# Hunting for a particular formation energy among crystals that contain calcium

Among 9 crystals that contain calcium, is there one whose formation energy comes to −2.31 eV/atom, within 0.08 eV/atom? The formation energy of each candidate is worked out in turn, using r2SCAN in VASP 6.6.1.

Here are the candidates alongside their mean nearest-neighbour distance, as found in earlier calculations.

| candidate | structure | mean nearest-neighbour distance (Å) |
|---|---|---|
| CaGa2Te4 | Cccm | 2.7403 |
| K2CaMgF6 | Fm-3m | 2.1941 |
| CaAg3 | Cu3Au type | 3.0780 |
| CaIn2O4 | spinel | 2.2082 |
| CaSn2PbO6 | P4/mmm | 2.1852 |
| CaMgPb2P4 | P222_1 | 2.6266 |
| Ca12SiSn3O4 | Im-3m | 2.5963 |
| CaMgC2O6 | R-3 | 1.4778 |
| CaZn2N2 | P-3m1 | 2.1698 |

Among crystals that contain calcium, a larger mean nearest-neighbour distance has usually gone hand in hand with a higher formation energy. That pattern steers the search.

Beginning with K2CaMgF6, we obtain a formation energy of −3.66 eV/atom.

Since the value is below the target, a crystal with a larger mean nearest-neighbour distance comes next. CaGa2Te4, whose mean nearest-neighbour distance is 2.7403 Å, yields −0.81 eV/atom.

From the last two results, the linear estimate is a mean nearest-neighbour distance of about 2.4528 Å. Ca12SiSn3O4 comes nearest among those not yet tried, with 2.5963 Å, and gives −1.77 eV/atom.

The last result is too high. Going to a smaller mean nearest-neighbour distance means CaIn2O4, with 2.2082 Å, and its result is −2.27 eV/atom.

With that result, the search has found its crystal, after four runs.